The question for Ti2Ni (Fd-3m) is at which strain along [001] under uniaxial stress its volume per atom reaches 14.359 Å³, within 0.008 Å³. We are answering it with PBEsol calculations in Quantum ESPRESSO. For now, the set of settings we can run is limited to -2.4, -1.2, 0, +1.2 and +2.4 %.

First up is the run at 0 %, which gives 14.413 Å³.

Our current value is too high, and stretching a crystal usually gives it more volume. That tells us which side to search, so the next setting was -1.2 %, giving 14.362 Å³. We are now within the tolerance of the target, so no further runs are needed. In total the search took two runs.